For Mg4ZnO5 (I4/m) I look for the biaxial strain in the (001) plane that brings the minimum direct gap to 3.718 eV, give or take 0.020 eV, using PBEsol in VASP. The settings available to me are -2, -1, 0, +1 and +2 %, and no others.

First run at -2 %: 4.049 eV. My first run was at one end of the range of settings, and its value came out too high. That leaves only settings on one side, so I ran -1 % next. It gives 3.945 eV. The linear estimate from the last two runs is about +1.2 %. Nearest setting available: +1 %. Result: 3.706 eV. The run at +1 % gives 3.706 eV, which meets the target. I stop here after three runs.